**Tuning of Y2SiGeO7 (Cm) toward a target minimum direct gap by means of the biaxial strain in the (010) plane**

Calculations with LDA, performed in GPAW, are used to find the biaxial strain in the (010) plane that brings the minimum direct gap of Y2SiGeO7 (Cm) to 4.202 eV within 0.004 eV. All calculations were performed on structures previously relaxed with PBE. Runs are possible at -1, -0.5, 0, +0.5 and +1 % only, and no other settings were considered.

The search is started at 0 %, which yields 4.229 eV.

A second run is required because the first value lies above the target and a single point does not indicate the direction. At +0.5 %, 4.204 eV is obtained. This is within the tolerance of the target, 4.202 eV, and the search was ended after two runs.